## Finding the shear strain between [001] and [110] that gives Ba2HfTiO6 (P4/mmm) a chosen minimum direct gap

The minimum direct gap of Ba2HfTiO6 (P4/mmm) is to be brought to 1.841 eV, within 0.006 eV, by choosing the shear strain between [001] and [110]. PBEsol calculations in VASP are used. The possible settings are 0, +1.5, +3 and +4.5 %. Values between them were not calculated.

The search starts at 0 %. This gives 1.964 eV. A result that is too high at an extreme setting leaves settings on one side only. The search therefore continued with +3 %. This run gave 1.890 eV.

A linear estimate from the last two runs puts the target near +5.0 %. The closest setting is +4.5 %, which gives 1.842 eV. With 1.842 eV at +4.5 %, the target is met. The search used three runs.

The table below lists all runs described above, in the order in which they were made.

| strain (%) | minimum direct gap (eV) |
|---|---|
| 0 | 1.964 |
| 3 | 1.890 |
| 4.5 | 1.842 |